For TiSi2GeN4O2 (P1), the strain along [010] under uniaxial stress giving a volume per atom of 13.71 Å³ within 0.01 Å³ is located with PBEsol calculations in GPAW. Runs exist for -1, 0, +1 and +2 % and for no other setting.

We start at 0 %, which gives 13.61 Å³.

The result is too low. It is known that stretching a crystal usually gives it more volume, which points to +1 %. The run at +1 % gives 13.67 Å³.

A straight line through the last two runs reaches the target at about +1.7 %. The nearest available setting, +2 %, gives 13.71 Å³.

This lies within tolerance, so the search stops after three runs.

The following table collects all runs from the preceding description, in the order in which they were made.

```
strain (%)  volume per atom (Å³)
0                          13.61
1                          13.67
2                          13.71
```